Among 10 crystals of three elements, the aim is to find one with a minimum direct gap of 1.6 eV, within 0.1 eV. The minimum direct gap is calculated with mTASK in VASP, one candidate at a time. All calculations start from structures that had been relaxed with HSE06.

The candidates and their known mean atomic masses are listed below.

<table>
<tr><th>candidate</th><th>structure</th><th>mean atomic mass (u)</th></tr>
<tr><td>Hf2CN4</td><td>P-3m1</td><td>61</td></tr>
<tr><td>AlCuO2</td><td>R-3m</td><td>31</td></tr>
<tr><td>MgSnO3</td><td>R-3</td><td>38</td></tr>
<tr><td>Cu2SiS3</td><td>Cmc2_1</td><td>42</td></tr>
<tr><td>RhSbS</td><td>P2_13</td><td>86</td></tr>
<tr><td>AgInTe2</td><td>I-42d</td><td>119</td></tr>
<tr><td>LiScO2</td><td>R-3m</td><td>21</td></tr>
<tr><td>CsPbI3</td><td>Pnma</td><td>144</td></tr>
<tr><td>GaBN2</td><td>P3m1</td><td>27</td></tr>
<tr><td>Ag2SO3</td><td>P2_1/c</td><td>49</td></tr>
</table>

Earlier results for crystals of three elements show that the mean atomic mass and the minimum direct gap mostly move in opposite directions. This trend guides the choice of candidates.

The search starts with Cu2SiS3, which gives 2.4 eV. The result is above the target. Moving to a higher mean atomic mass leads to Ag2SO3, whose mean atomic mass is 49 u. The calculation gives 3.4 eV. The result for Ag2SO3 moved away from the target, against the rule of thumb. The mean atomic mass is therefore not all that counts. The search goes on. Since the result is too high, a candidate with a higher mean atomic mass is chosen. RhSbS has a mean atomic mass of 86 u and gives 1.6 eV. With this result the sought crystal is found. The search is complete.